Screening crystals of space group R3 by volume per atom

We look among 10 crystals of space group R3 for one whose volume per atom is 10.853 Å³, to within 0.400 Å³. Each candidate is calculated separately with PBEsol in VASP 6.6.1.

For each candidate we already have the mean atomic mass:

```json
[
  {"candidate": "SnBiPS6", "mean atomic mass (u)": 61.22},
  {"candidate": "Sc2AlGaO6", "mean atomic mass (u)": 28.26},
  {"candidate": "In6NiCu2Ag3Au3", "mean atomic mass (u)": 119.28},
  {"candidate": "Sc3In3WO12", "mean atomic mass (u)": 45.01},
  {"candidate": "Nb2VMoO6", "mean atomic mass (u)": 42.87},
  {"candidate": "Hf2CdCuO6", "mean atomic mass (u)": 62.89},
  {"candidate": "LuYScAlO6", "mean atomic mass (u)": 43.18},
  {"candidate": "Ga5InAs6", "mean atomic mass (u)": 76.08},
  {"candidate": "LiAgIr2O6", "mean atomic mass (u)": 59.52},
  {"candidate": "Co4SbAs3S4", "mean atomic mass (u)": 59.21}
]
```

Earlier results for crystals of space group R3 show that those with a higher mean atomic mass mostly have a larger volume per atom. That guides the choice here.

The first crystal calculated is Co4SbAs3S4. Result: 14.386 Å³.

Since that is too high, we pick a crystal with a lower mean atomic mass, namely Nb2VMoO6 at 42.87 u. It gives 10.681 Å³.

This is the crystal that was sought, with a value matching 10.853 Å³.